# Setting the volume per atom of TiWO5 (Pmm2) through the strain along [010] under uniaxial stress

The goal is a volume per atom of 13.565 Å³ for TiWO5 (Pmm2), within 0.010 Å³. We look for the strain along [010] under uniaxial stress that gives it. The runs use PBE in VASP 6.6.1. The catch is that runs exist for -1.6, -0.8, 0, +0.8 and +1.6 % and for nothing in between.

The first run is at 0 %. It gives 13.509 Å³. Right now we are too low. From physics, stretching a crystal usually gives it more volume. So the next run should use +1.6 %. That run gives 13.632 Å³. Use the last two points for a linear estimate. That gives about +0.73 %. The available setting nearest to it is +0.8 %, with 13.567 Å³. This meets the target 13.565 Å³ within the tolerance. No more runs are needed.